I wanted to find which of 15 crystals that contain barium has a band gap of 0.86 eV, within 0.20 eV, calculating the band gap for one candidate at a time with PBEsol in GPAW.

The formation energy of each candidate is known from earlier calculations and is listed below.

```
candidate   structure  formation energy (eV/atom)
BaNbIr6Si4     P6/mmm                      −0.407
BaSrZrTiO6        I-4                      −3.284
BaH2         P6_3/mmc                      −0.536
Ba2TaBiO6        Pmm2                      −2.461
Ba2NbSbTe6      P-3m1                      −0.685
Ba2PdO3          Immm                      −2.004
BaIr2P2        I4/mmm                      −0.869
BaZrSi2O7        Imma                      −2.764
BaSn2PbO6        I4mm                      −1.879
Ba2HfSnSe6      P-3m1                      −1.286
BaCaMg4P4        P2/m                      −0.944
Ba2FeMoO6      P4/mmm                      −2.321
BaAgSb       P6_3/mmc                      −0.783
Ba2Hf7O16         R-3                      −3.462
BaCaZrHfO6        I-4                      −3.356
```

For crystals that contain barium, earlier results show that a higher formation energy mostly goes with a smaller band gap, and I choose the next candidate on that basis.

Starting candidate: Ba2TaBiO6, result 1.77 eV. The result is above the target. Next came BaSn2PbO6, with a higher formation energy of −1.879 eV/atom, which gave 0.99 eV. This crystal is the one I was looking for.